For WMoSeS3 (single layer), runs with rev-vdW-DF2 in VASP 6.6.1 search for the share of S replaced by Te that brings the lattice parameter a to 3.38 Å, within 0.01 Å. Runs are possible only at 0, 33.3, 66.7 and 100 %.

First run: 0 %, giving 3.20 Å. Starting from an extreme setting gave a value that was too low. That leaves settings on one side only, and 66.7 % comes next, with a result of 3.38 Å. The target of 3.38 Å is met within the tolerance, and the search is complete after two runs.